The aim is to find the pressure at which the electronic permittivity of BaTiO3 (Amm2) equals 5.8 to within 0.1. I use PBE calculations carried out with VASP 6.6.1. I could only run calculations at 0, 3, 6 and 9 GPa, so the answer is restricted to these settings.

I begin at 0 GPa, where I find 5.6.

I began at an extreme of the setting range and obtained a value below the target. That left settings on one side only, and I continued with 6 GPa, which yielded 6.0.

Drawing a straight line through the two most recent results, I place the target at about 3.0 GPa. The calculation at 3 GPa, the closest setting available, yields 5.8.

This matches the target of 5.8 within the tolerance, so I stopped the search after three runs.